For Zn5Te2Se2S (Imm2), we search for the strain along [100] under uniaxial stress that gives a minimum direct gap of 0.77 eV within 0.01 eV. The calculations use LDA in CP2K 2026.2. The calculations start from crystal structures relaxed with r2SCAN. The available settings are -2.4, -1.6, -0.8 and 0 %, and no others.

The search begins at 0 %, where the result is 0.85 eV. A first result above the target at the outermost setting leaves only one direction open. The search therefore turns to -0.8 % and finds 0.81 eV. A straight line through the last two runs reaches the target at about -1.60 %. The nearest available setting is -1.6 %, and it gives 0.77 eV. The value falls within the tolerance, and the search concludes here.

The following table gathers all runs from this section in the order of their execution.

```
strain (%)  minimum direct gap (eV)
0                              0.85
-0.8                           0.81
-1.6                           0.77
```